**Tuning the minimum direct gap of BaSnO3 (cubic perovskite) by strain along [110] under uniaxial stress**

For BaSnO3 (cubic perovskite), the strain along [110] under uniaxial stress is sought at which the minimum direct gap equals 2.529 eV within 0.007 eV. All runs use LAK in VASP. All structures were first relaxed with PBEsol. Of all possible settings, only -1.5, -0.75, 0, +0.75 and +1.5 % are covered by calculations.

A first calculation at 0 % returns 2.507 eV. This is too low. A single run does not show which way to go, so a second run is made at +1.5 %. It gives 2.330 eV. The direction was wrong. At -0.75 %, on the other side, the result is 2.529 eV. The search is complete after three runs, since the result lies within the tolerance.